The question is which of 13 crystals that contain lead has a formation energy of -1.634 eV/atom, within 0.100 eV/atom. The formation energy is calculated with MACE-MPA-0 in MACE, one candidate at a time. For each candidate, the volume per atom is known from earlier work. The table lists them.

```
candidate,volume per atom (Å³)
Zn3Pb3SeS5 (P3m1),27.31
Si5GePb2 (Cm),25.28
CaNb2PbO6 (P4/mmm),13.48
GePb4C3 (P-43m),22.11
ZrSn2Pb3O9 (Pmm2),14.60
BaSrTiPbO6 (Cm),14.19
Ge2PbTe3 (Immm),30.02
GeSn2Pb2 (R3m),35.65
SnPb4Te3S2 (R-3m),31.45
LaNbPb2S3O3 (Pmm2),24.53
NbPb2SbO6 (Amm2),19.84
K2HfPbO4 (P-3m1),18.71
ZrSi3Ge5Pb (Imm2),24.75
```

Looking at earlier results for crystals that contain lead, the ones with a larger volume per atom mostly show a higher formation energy, so the volume per atom serves as a guide in the choice.

The first candidate is Zn3Pb3SeS5, and its formation energy comes out at -0.528 eV/atom. That is too high, so the next candidate should have a smaller volume per atom: GePb4C3, with 22.11 Å³. It gives 1.192 eV/atom. That goes against the rule of thumb: GePb4C3 is further from the target, so the volume per atom alone doesn't decide it. We are above the target, so I chose CaNb2PbO6, which has a smaller volume per atom (13.48 Å³). The calculation gives -2.455 eV/atom. A straight line through the last two results puts the target at a volume per atom of about 15.42 Å³. Of the remaining candidates, ZrSn2Pb3O9 comes nearest (14.60 Å³), and it gives -1.876 eV/atom. The result is below the target, so I moved to a crystal with a larger volume per atom, namely K2HfPbO4 (18.71 Å³). That gives -1.702 eV/atom. So this crystal is the one, found after five runs.